Which of the 12 crystals of three elements reaches an effective hole mass of 1.43 mₑ, within 0.20 mₑ, follows from calculations with PW91 in SIESTA, run for one candidate at a time.

For each candidate, the band gap is already known from earlier calculations:

| candidate | structure | band gap (eV) |
|---|---|---|
| Be4CdS5 | R3m | 1.86 |
| KBrO4 | I4_1/a | 2.58 |
| Na3BrO | Pm-3m | 1.98 |
| Zn3CdO4 | Cm | 0.45 |
| Zn4HgS5 | R3m | 0.92 |
| Pb6SeS5 | P-6m2 | 1.36 |
| Cd4Te3Se | Cm | 0.45 |
| ScInO3 | R3c | 2.52 |
| Na3BrCl2 | P-6m2 | 3.99 |
| YGaN2 | P-4m2 | 0.38 |
| Sc5Al2N7 | I-4m2 | 1.92 |
| CaGa2Se4 | I-4 | 2.26 |

For crystals of three elements, earlier results link a larger band gap to a larger effective hole mass in most cases. The choice of the next candidate follows this trend.

The first result, for Be4CdS5, is 0.73 mₑ. Too low. A candidate with a larger band gap follows, namely CaGa2Se4 at 2.26 eV, and yields 1.92 mₑ. The last two results, joined by a straight line, point to a band gap of about 2.10 eV. Na3BrO (1.98 eV) lies nearest and gives 1.51 mₑ. With this match, the search concludes after three runs.